We now seek, among 15 crystals of space group Cmmm, a crystal with a Debye temperature of 360 K, allowing 7 K. The Debye temperature is obtained with EAM in LAMMPS 22 Jul 2025 for one candidate after another. For each candidate, the mean nearest-neighbour distance is already known from previous calculations, and the table below gathers them.

```json
[
  {"candidate": "CuPd3", "mean nearest-neighbour distance (Å)": 2.71},
  {"candidate": "ZrW", "mean nearest-neighbour distance (Å)": 2.88},
  {"candidate": "Fe7Ni", "mean nearest-neighbour distance (Å)": 2.47},
  {"candidate": "Fe2CoNi", "mean nearest-neighbour distance (Å)": 2.51},
  {"candidate": "TaW4Mo3", "mean nearest-neighbour distance (Å)": 2.74},
  {"candidate": "AgPd3", "mean nearest-neighbour distance (Å)": 2.77},
  {"candidate": "NiCu9Pt2", "mean nearest-neighbour distance (Å)": 2.52},
  {"candidate": "CoNi2Cu", "mean nearest-neighbour distance (Å)": 2.50},
  {"candidate": "TiMo7", "mean nearest-neighbour distance (Å)": 2.72},
  {"candidate": "CoNi2Pd", "mean nearest-neighbour distance (Å)": 2.57},
  {"candidate": "AuPd3", "mean nearest-neighbour distance (Å)": 2.78},
  {"candidate": "TaW", "mean nearest-neighbour distance (Å)": 2.79},
  {"candidate": "TiMo3", "mean nearest-neighbour distance (Å)": 2.72},
  {"candidate": "ZrTiW12", "mean nearest-neighbour distance (Å)": 2.73},
  {"candidate": "FeCo", "mean nearest-neighbour distance (Å)": 2.45}
]
```

Within crystals of space group Cmmm, earlier results show a larger mean nearest-neighbour distance mostly paired with a lower Debye temperature, and this is what guides the choice here. The search starts with CoNi2Cu. Its Debye temperature is 434 K. Since the value is too high, the next candidate is CuPd3, with a larger mean nearest-neighbour distance of 2.71 Å. Its result is 292 K. A straight line through the last two points meets the target at a mean nearest-neighbour distance of about 2.61 Å. The nearest candidate left, CoNi2Pd with 2.57 Å, gives 360 K. With this, the crystal that matches the target of 360 K has been found.